Our target is a minimum direct gap of 2.384 eV, within 0.100 eV, among 11 films that contain calcium. Candidates are calculated one at a time with PBEsol in VASP. For reference, the table below lists the mean nearest-neighbour distance of each candidate, taken from earlier calculations.

| candidate | crystal structure | film | mean nearest-neighbour distance (Å) |
|---|---|---|---|
| CaTiO3(100) | Pnma | 5.4 Å | 1.9270 |
| CaPbTeSe(11-20) | – | 9 Å, Se at the surface | 2.9291 |
| Ca2SbBr(11-20) | P-6m2 | 10.6 Å | 3.0197 |
| Ca2Si2As3Br3(010) | Cm | 4.1 Å | 2.4399 |
| Ca2IN(11-20) | R-3m | 7.5 Å | 2.5055 |
| CaO(001) | rock salt | 11.9 Å | 2.3493 |
| Ca2ZrSnS6(010) | P2_1/c | 3.5 Å | 2.4706 |
| CaF2(111) | – | 9 Å, F at the surface | 2.3306 |
| SrCaS2(110) | – | 8 Å, Ca at the surface | 2.7737 |
| CaZn2Sb2(0001) | – | 8 Å, Zn at the surface | 2.8127 |
| SrCaSi(010) | Pnma | 9.8 Å | 2.9813 |

We are guided by earlier results for films that contain calcium, in which a larger mean nearest-neighbour distance mostly came with a smaller minimum direct gap.

1. Calculating CaTiO3(100) first, we find a minimum direct gap of 3.143 eV.
2. The value lies above the target, so we move to CaF2(111), whose larger mean nearest-neighbour distance of 2.3306 Å should help. It gives 6.960 eV.
3. Contrary to the rule of thumb, CaF2(111) takes us further from the target. The mean nearest-neighbour distance evidently does not decide everything, and the search goes on. To bring the result down, we pick a crystal with a larger mean nearest-neighbour distance, namely Ca2SbBr(11-20) (3.0197 Å), and obtain 1.191 eV.
4. From a linear estimate based on the last two results, the target corresponds to a mean nearest-neighbour distance near 2.8772 Å. The closest remaining candidate is CaPbTeSe(11-20) (2.9291 Å), which yields 1.641 eV.
5. Following a straight line through the previous two results, the target lies at a mean nearest-neighbour distance of about 2.7795 Å. We therefore take SrCaS2(110), whose mean nearest-neighbour distance of 2.7737 Å is closest among the rest, and obtain 2.431 eV.

That result lies within the tolerance, which makes this crystal the one sought. The search took five runs in total.